### A target work function among films that contain tin

Here there are 9 films that contain tin, and the goal is the one whose work function comes to 3.850 eV, within 0.030 eV. Each candidate is calculated separately with r2SCAN, using the unnamed code. Here is the mean nearest-neighbour distance for each candidate, taken from earlier calculations:

```
candidate        crystal structure                     film  mean nearest-neighbour distance (Å)
Al2Cu2Sn(010)                    –   9 Å, Sn at the surface                                 2.56
La2Sn(10-10)              P6_3/mmc                   19.7 Å                                 3.16
CoSn2(101)                  I4/mcm                    4.1 Å                                 2.60
NiAuSn8(010)                  C222                   11.6 Å                                 2.69
SiGe4Sn3(100)                    –  11 Å, Si at the surface                                 2.64
SiSn2C(11-20)                  R3m                    5.8 Å                                 2.11
Hf5Sn6Pb4(0001)                  –  13 Å, Pb at the surface                                 2.95
AuSnSb(001)                  P2_13                   10.0 Å                                 2.70
Cu3Sn(0001)               P6_3/mmc                    6.4 Å                                 2.62
```

What guides the choice is a trend in earlier results for films that contain tin: where the mean nearest-neighbour distance is larger, the work function is mostly smaller.

The first candidate is NiAuSn8(010), with a work function of 4.214 eV. The result is too high, so a crystal with a larger mean nearest-neighbour distance comes next: Hf5Sn6Pb4(0001), with a mean nearest-neighbour distance of 2.95 Å. It gives 3.969 eV. Drawing a straight line through the last two points, the target should sit near a mean nearest-neighbour distance of 3.08 Å. The closest remaining candidate is La2Sn(10-10), at 3.16 Å, which gives 3.156 eV. So here is where the search ends up. Going by the results so far and the rule we used to steer it, the crystal we want should have its mean nearest-neighbour distance somewhere between 2.95 Å and 3.16 Å, but none of the untried candidates falls in that window. After three runs, the closest we got was the value of Hf5Sn6Pb4(0001), at 3.969 eV.